### Finding the strain along [111] under uniaxial stress that gives SrGe2PbO6 (Fm-3m) a set minimum direct gap

The task is to set the strain along [111] under uniaxial stress so that the minimum direct gap of SrGe2PbO6 (Fm-3m) is 1.924 eV, give or take 0.010 eV. We use HSE06 calculations in VASP. The runs are limited to -1.5, -0.75, 0, +0.75 and +1.5 %.

The first run is at 0 %. It gives 1.893 eV. The value is too low. With only one run, we do not know which direction helps. We try +0.75 % next and get 1.817 eV. The result moved away from the target. We turn around and run at -0.75 %. It gives 1.950 eV. The search ends without a match. The target is 1.924 eV. The results for -0.75 % and 0 % lie on either side of it, but neither is close enough. The best is -0.75 %, which gave 1.950 eV. Linear interpolation puts the target at about -0.41 %.